Which of 12 crystals of space group P3m1 has an elastic constant C12 of 89.42 GPa, within 4.00 GPa? We calculate the elastic constant C12 one candidate at a time with SevenNet-l3i5 in SevenNet.

Earlier calculations give the volume per atom of each candidate, as the following table lists.

| candidate | volume per atom (Å³) |
|---|---|
| Ta2GeC | 16.694 |
| LaScO3 | 14.245 |
| EuSiN2 | 14.054 |
| Si11Pb | 22.240 |
| ZrTaNb2N4 | 11.154 |
| GeSnPb2 | 35.030 |
| MgHg2S3 | 25.759 |
| AlGaIn2N4 | 13.589 |
| ZnHgS2 | 23.517 |
| TiTa2Nb5C4 | 14.133 |
| InAlN2 | 13.298 |
| InAu2Pd | 18.661 |

Earlier results for crystals of space group P3m1 show that those with a larger volume per atom mostly have a lower elastic constant C12. We use this to guide the choice.

1. Si11Pb comes first. Its elastic constant C12 is 48.98 GPa.
2. Too low, so we turn to a smaller volume per atom and pick Ta2GeC (16.694 Å³). The result is 90.40 GPa.

The result satisfies the target 89.42 GPa, so the search ends here. It takes two runs.